## Mo2SeS3 (single layer): minimum direct gap against strain along a shortest lattice vector under uniaxial stress

Which strain along a shortest lattice vector under uniaxial stress gives Mo2SeS3 (single layer) a minimum direct gap of 1.64 eV, within 0.01 eV? This is found by calculation, with r2SCAN in VASP. No setting other than -1.5, -0.75, 0, +0.75 and +1.5 % can be run.

First run at -0.75 %: the result is 1.73 eV. Too high. The direction is not yet known, so a second run is made at 0 %. It gives 1.70 eV. A straight line through the two latest points meets the target at roughly +1.50 %. Next is +1.5 %, the nearest available, giving 1.64 eV. That meets the target of 1.64 eV within the tolerance, so no further runs are needed.